## Finding a target mean nearest-neighbour distance among crystals of space group P4/mmm

Using GPAW with PBE, we calculate the mean nearest-neighbour distance of 13 crystals of space group P4/mmm one at a time, until one reaches 2.0175 Å within 0.0300 Å.

We already know the mean atomic mass of each crystal, and the table gives these values.

| candidate | mean atomic mass (u) |
|---|---|
| GePbSeS | 98 |
| Sc3InN4 | 38 |
| TiTaGe2 | 94 |
| LuTiN2 | 63 |
| BaGeSO2 | 55 |
| Ba2TiPbO6 | 63 |
| RbLaRu2O6 | 52 |
| BaSrTi2Se6 | 79 |
| CrAl5CuW | 54 |
| Ca2ZrSnO6 | 39 |
| LaScAl2O6 | 33 |
| ZnGa2 | 68 |
| InAg6Sn | 110 |

To choose among the candidates, we use a trend seen in earlier results for crystals of space group P4/mmm: those with a higher mean atomic mass mostly show a larger mean nearest-neighbour distance.

The calculation for GePbSeS comes first and gives 2.9085 Å. The result is above the target. We therefore choose a candidate with a lower mean atomic mass, namely LaScAl2O6 at 33 u, and obtain 2.0051 Å. With this, the target of 2.0175 Å is met, and the search among the crystals ends.